Using MACE 0.3.16 with MACE-MPA-0, runs at several settings were made to find the thickness of a film with (001) faces at which the mean nearest-neighbour distance of MoB (Cmcm) is 2.0431 Å, within 0.0001 Å. Only the settings 6.1, 7.7, 9.2 and 10.7 Å were available for the runs.

The search begins at 9.2 Å, where the result is 2.0434 Å. Since the value is too high and a single run cannot tell which direction to move in, a second run at 10.7 Å was needed, and it gives 2.0521 Å.

Because the last step was in the wrong direction, 7.7 Å, on the opposite side, was tried next, and it gives 2.0431 Å. This value is sufficiently close to the target, and so no further runs were needed.